**Finding the share of In replaced by Al that gives GaIn3P4 (Pm) a chosen density**

Here we search for the share of In replaced by Al that brings the density of GaIn3P4 (Pm) to 4.1 g/cm³, to within 0.1 g/cm³. Each trial is a calculation with PBEsol in the unnamed plane-wave code. Only 0, 33.3, 66.7 and 100 % are available as settings for the runs, and any answer must be chosen from among them.

At 66.7 %, the starting point of the search, the result is 3.5 g/cm³.

This is too low, but from a single run we cannot yet tell which way to go, so we make a second run at 0 %. It gives 4.7 g/cm³.

A straight line through the last two runs reaches the target at about 33 %. The nearest setting available is 33.3 %, and it gives 4.1 g/cm³.

This is close enough to 4.1 g/cm³ to count as a match, so no further runs are needed. In total we made three runs.